### Finding the biaxial strain in the (001) plane that gives Li2O (antifluorite) a chosen minimum direct gap

For Li2O (antifluorite), the question is which biaxial strain in the (001) plane gives a minimum direct gap of 5.73 eV within 0.02 eV. It is answered with PBE calculations, run in FLEUR. The calculations start from structures that had been relaxed beforehand with PBEsol. Runs are possible at -3, -2, -1 and 0 %, and not at any setting in between.

The search starts at 0 %, with a result of 5.47 eV. The search began at the edge of the available settings, where the result came out too low. This leaves one direction open, and the run with -2 % gives 5.72 eV. This is close enough to the target to fall within the tolerance, and the search finishes with two runs.